The target is a change in volume per atom of −4.116 % for AlCuO2 (R-3m), within 0.200 %. We calculate with PET-OMAD-S in UPET to locate the pressure that gives it. Runs are available at 2, 4, 6 and 8 GPa and at no other setting.

Our first run uses 2 GPa and returns −1.131 %. With the first run at an end setting already too high, the search continues in the one direction left open. It tries 6 GPa and obtains −3.212 %. A straight line through the two latest points meets the target near 7.7 GPa. At 8 GPa, the closest available setting, we obtain −4.184 %. That meets the target of −4.116 % within the tolerance, and the search stops after three runs.